Ca4Bi2O (I4/mmm): setting the volume per atom by strain along [001] under uniaxial stress

The question is which strain along [001] under uniaxial stress brings the volume per atom of Ca4Bi2O (I4/mmm) to 25.39 Å³, within 0.04 Å³. Calculations with PBEsol in VASP 6.6.1 answer it. The set of possible settings is limited to -3, -1.5, 0, +1.5 and +3 %.

First setting: 0 %. Result: 25.80 Å³.

So far the result is too high. Since stretching a crystal usually gives it more volume, the next setting is −3 %. It gave 25.37 Å³. This is close enough to 25.39 Å³. The search is complete.